### On the biaxial strain in the (0001) plane needed for a given volume per atom in SiC (R3m)

The question here is the biaxial strain in the (0001) plane at which SiC (R3m) attains a volume per atom of 9.951 Å³, within 0.030 Å³, and it is answered by calculations with Tersoff in LAMMPS 22 Jul 2025. Runs could be performed at -2, -1, 0, +1 and +2 % and at no other settings.

A first calculation at 0 % gives 9.797 Å³. Here the value was too low, and stretching a crystal usually gives it more volume. The next setting chosen on that basis was +1 %, giving 9.960 Å³. The result falls within the tolerance, which concluded the search. By interpolation, the value would be exactly 9.951 Å³ at about +0.94 %.